Among 9 crystals that contain zirconium, one with a maximum zone-centre phonon frequency without LO shift within 20.0 cm⁻¹ of 764.6 cm⁻¹ is sought. Calculations with r2SCAN in the unnamed code are run for one candidate at a time.

The table below lists the volume per atom of each candidate, taken from earlier calculations.

| candidate | volume per atom (Å³) |
|---|---|
| ZrTiS4 (P2/c) | 22.135 |
| ZrGePb2O6 (Amm2) | 13.757 |
| ZrHfSi2O8 (Cm) | 11.617 |
| ZrTiGe2O6 (Pmm2) | 13.327 |
| ZrVN (P4/nmm) | 12.750 |
| ZrHfPb2O6 (P4/mmm) | 14.251 |
| Zr2HfC (P6_3/mmc) | 18.503 |
| BaZrS3 (Pnma) | 24.780 |
| Zr4PdPt3Ge4 (P-43m) | 19.489 |

Guided by earlier results for crystals that contain zirconium, the search assumes that a larger volume per atom mostly means a lower maximum zone-centre phonon frequency without LO shift.

The first candidate is ZrHfSi2O8, and its maximum zone-centre phonon frequency without LO shift comes out as 953.0 cm⁻¹.

With the result too high, ZrHfPb2O6 follows, having a larger volume per atom of 14.251 Å³. It gives 761.8 cm⁻¹.

Here the search is complete. This is the crystal that matches 764.6 cm⁻¹.